Here we search 11 silver-doped crystals for a change in volume per atom of 1.46 % within 0.10 %. We run SevenNet-l3i5 calculations in SevenNet, one candidate after the other. The following table gives the distance to the site's neighbours for each candidate, as obtained in earlier calculations.

| candidate | crystal structure | defect | mean distance to neighbours (Å) |
|---|---|---|---|
| ZrHfTi2Si8 | Pm | Ag-doped, cell of 24 atoms | 2.810 |
| ZnCdSi2As4 | I-4 | Ag-doped, cell of 40 atoms | 2.595 |
| CuBi2 | I4/mcm | Ag-doped, cell of 24 atoms | 3.104 |
| Al2NiO4 | spinel | Ag-doped, cell of 28 atoms | 2.102 |
| Al2CuO4 | spinel | Ag-doped, cell of 28 atoms | 2.115 |
| HfGeO4 | Cmmm | Ag-doped, cell of 24 atoms | 2.160 |
| NaLiAl2O4 | C2/m | Ag-doped, cell of 32 atoms | 2.370 |
| Si3N4 | P6_3/m | Ag-doped, cell of 42 atoms | 2.024 |
| Li3Au | Fm-3m | Ag-doped, cell of 32 atoms | 2.752 |
| MnAu2 | I4/mmm | Ag-doped, cell of 27 atoms | 2.891 |
| CuBSe2 | I-42d | Ag-doped, cell of 40 atoms | 2.583 |

Among silver-doped crystals, a larger distance to the site's neighbours has mostly gone with a smaller change in volume per atom in earlier results. This tells us where to look first.

The first candidate is Ag-doped Li3Au, and its change in volume per atom comes out as 0.94 %. That is too low, so we turn to a crystal with a smaller distance to the site's neighbours: Ag-doped ZnCdSi2As4, with 2.595 Å. It gives -0.54 %. With Ag-doped ZnCdSi2As4, the result moved away from the target although the distance to the site's neighbours pointed the other way. We take this into account and go on. To bring the result up, we pick a crystal with a smaller distance to the site's neighbours, namely Ag-doped Si3N4 at 2.024 Å. The calculation gives 2.60 %. A linear estimate from the last two results points to a distance to the site's neighbours near 2.231 Å. The closest remaining candidate is Ag-doped HfGeO4 (2.160 Å), which gives 3.12 %. This is a reminder that distance to the site's neighbours is only a guide. The result for Ag-doped HfGeO4 went the wrong way, and the search goes on. To bring the result down, we pick a crystal with a larger distance to the site's neighbours, namely Ag-doped CuBSe2 at 2.583 Å. The calculation gives 1.46 %. This result agrees with 1.46 % within the tolerance, and the search ends with this crystal after five runs.